**Screening crystals that contain sulfur for a given net spin moment per atom**

We search 12 crystals that contain sulfur for a net spin moment per atom of 2.83 μB, within 0.10 μB, calculating one candidate at a time with PBEsol in FLEUR.

Earlier calculations give the density of states near the Fermi level of each candidate:

```
candidate  structure  DOS within 0.2 eV of the Fermi level (states/eV per atom)
TbS        rock salt                                                        4.3
Sr2IrS2O2     I4/mmm                                                        0.6
MnS2            Pnnm                                                        0.3
Co3Sn2S2        R-3m                                                        0.5
Cr2CuS4         P2/m                                                        0.5
NbV2MoS6          R3                                                        0.7
Ba2TiMoS6      P-3m1                                                        0.5
Mn4CdS5         R-3m                                                        0.5
InCo3BiS2       R-3m                                                        0.5
Mn2TlS2       I4/mmm                                                        0.8
EuS        rock salt                                                        1.6
Sr2VReS6       Fm-3m                                                        0.5
```

For crystals that contain sulfur, previous calculations show a trend: the density of states near the Fermi level and the net spin moment per atom mostly rise together. A higher density of states near the Fermi level therefore suggests a larger net spin moment per atom.

Starting with Sr2IrS2O2, we obtain a net spin moment per atom of 0.07 μB. Since the value falls short of the target, TbS follows, with a higher density of states near the Fermi level of 4.3 states/eV per atom. It yields 2.80 μB. With a value this close to the target of 2.83 μB, this crystal is the answer, found after two runs.